**Biaxial strain in the (010) plane as a control parameter for the mean nearest-neighbour distance of AlGaIn2O6 (Cm)**

The aim here is to find the biaxial strain in the (010) plane at which the mean nearest-neighbour distance of AlGaIn2O6 (Cm) equals 1.9083 Å to within 0.0006 Å. The calculations use r2SCAN as implemented in VASP 6.6.1. Calculations are available only at -0.5, 0, +0.5 and +1 %.

Beginning at 0 %, the calculation returns 1.9127 Å.

It is known that stretching a crystal usually moves its atoms apart. Given a result that is too high, the search continued with -0.5 %, which gave 1.9083 Å. This meets the target 1.9083 Å within the tolerance, and no further run is needed.